For MoP2 (C2/m), the share of P replaced by As is sought that yields a formation energy of -0.3136 eV/atom, with a tolerance of 0.0100 eV/atom. Answers are obtained from PBEsol calculations carried out with VASP. In the present work, only the settings 0, 25, 50, 75 and 100 % were accessible to calculation.

At 25 %, the first result is -0.5054 eV/atom. The result falls short of the target. As the direction of the dependence is not yet known, a further run at 50 % is performed, yielding -0.4356 eV/atom. From a linear estimate through the last two points, the target is expected near 94 %. We therefore run at 100 %, the closest available setting, and obtain -0.3114 eV/atom. This value lies within the tolerance, and the search therefore ends after three runs.